Goal: a mean nearest-neighbour distance of 2.5846 Å (tolerance 0.0010 Å) for Hg4TeS3 (I-42m), by adjusting the biaxial strain in the (001) plane. Method: Stillinger-Weber in LAMMPS 22 Jul 2025. The available settings are limited to -1.2, 0, +1.2 and +2.4 %, and I have no runs at any other value.

Starting point: 0 %, result 2.5756 Å. So far the result is too low. It is known that stretching a crystal usually moves its atoms apart. On that basis I continued with +1.2 %, which gave 2.5819 Å.

The value moved the right way, but not enough. The next run, at +2.4 %, gave 2.5886 Å. I found no setting that gives 2.5846 Å within the tolerance. The settings +1.2 % and +2.4 % are adjacent, and their results lie on either side of the target without reaching it. Of the two, +1.2 % comes closest with 2.5819 Å. Interpolating linearly, the target would be reached at about +1.7 %.